Calculations with PBEsol in Quantum ESPRESSO 7.5 were used to find the share of I replaced by H at which the Poisson's ratio of NaI (rock salt) came to 0.17, to within 0.01. Runs were available for 0, 25, 75 and 100 %, and only for these.

A first run was made at 75 %. It gave 0.23. A second run was made at 0 %, because the value was too high and one run did not show the direction. This run gave 0.27.

The previous step led away from the target, so a run at 100 %, on the opposite side, followed, giving 0.17. With 0.17 at 100 %, the target of 0.17 was met. In total, three runs were made.